# Mean nearest-neighbour distance of NiPtSiGe (Pm) as a function of pressure

Problem: find the pressure for which the mean nearest-neighbour distance of NiPtSiGe (Pm) equals 2.348 Å within a tolerance of 0.001 Å. Calculations use PET-OMAD-S in UPET. Consider only 0, 2.5, 5 and 7.5 GPa, since runs at any other setting are not possible here.

Start with 0 GPa. The result is 2.357 Å.

The current result is too high. It is known that pressure usually brings the atoms closer together. The search therefore moves to 2.5 GPa, which gives 2.348 Å. The tolerance is satisfied, and the search is complete.